This search concerned the share of Ge replaced by C needed for Ge (diamond) to reach a mean nearest-neighbour distance of 2.336 Å, within 0.050 Å. The mean nearest-neighbour distance was calculated with PET-OMat-S, using UPET. Only the settings 0, 12.5, 50, 75 and 100 % were available for the runs.

Starting at 12.5 %, the first result was 2.247 Å. Too low a value had been obtained, and with only one run the direction was unclear. At 75 %, the second run gave 1.731 Å.

A linear estimate from the last two runs put the target at about 2 %, so the next run was made at the nearest available setting, 0 %. It gave 2.498 Å. The target of 2.336 Å lay between the results for 0 % and 12.5 %, which were neighbouring settings, but neither result was within the tolerance. The closer of the two was 12.5 %, with 2.247 Å. A straight line between the two results reached the target at about 8 %.